A search of crystals that contain lead for a given effective electron mass

The task is to find, among 9 crystals that contain lead, one with an effective electron mass of 0.378 mₑ, within 0.020 mₑ. Candidates are calculated one by one with LDA in SIESTA. The crystal structures were relaxed beforehand with PBEsol. The table lists the band gap of each candidate from earlier calculations.

| candidate | structure | band gap (eV) |
|---|---|---|
| ZrGePb2O6 | Amm2 | 2.295 |
| Si2PbN4 | Pm | 0.878 |
| HfSnPb2O6 | P4mm | 2.287 |
| ZrSnPb2O6 | P4mm | 2.221 |
| PbF2 | Pnma | 4.156 |
| SrHfTiPbO6 | Pmmm | 2.204 |
| CaLi2PbO4 | I-42m | 1.586 |
| ScTaPb2O6 | Pmm2 | 2.522 |
| BaHf2PbO6 | P4/mmm | 3.354 |

For crystals that contain lead, band gap and effective electron mass mostly rise together in earlier results. A larger band gap thus points to a larger effective electron mass. This rule is limited to crystals that contain lead.

The search begins with ZrSnPb2O6. The result is 0.407 mₑ. This is too high. The next candidate should have a smaller band gap. SrHfTiPbO6, at 2.204 eV, gives 0.662 mₑ. With SrHfTiPbO6, the value went the wrong way. The band gap alone does not decide the outcome. We go on. Since the result is too high, the next choice is Si2PbN4, with a smaller band gap of 0.878 eV. The calculation gives 0.368 mₑ. This crystal meets the target. No further candidates are needed.